How the biaxial strain in the (001) plane sets the volume per atom of ZrTiGe2 (Amm2)

Here we want to know what biaxial strain in the (001) plane brings the volume per atom of ZrTiGe2 (Amm2) to 16.400 Å³, within a tolerance of 0.030 Å³. Each step is a calculation with LDA using GPAW 26.7.0. Keep in mind that runs can only be done at the following settings: -2, -1, 0, +1 and +2 %.

Starting at 0 %, the result is 16.642 Å³. So far the value is too high. Since stretching a crystal usually gives it more volume, the next setting should lie on the side this points to, so we try −2 %. It gives 16.340 Å³. The runs at −2 % and 0 % enclose the target, so we try −1 % between them. The result is 16.493 Å³. The search ends without a match. The target of 16.400 Å³ lies between the results for −2 % and −1 %, which are neighbouring settings, but neither result is within the tolerance. The closer one is −2 %, with 16.340 Å³. A straight line between the two results reaches the target at about −1.6 %.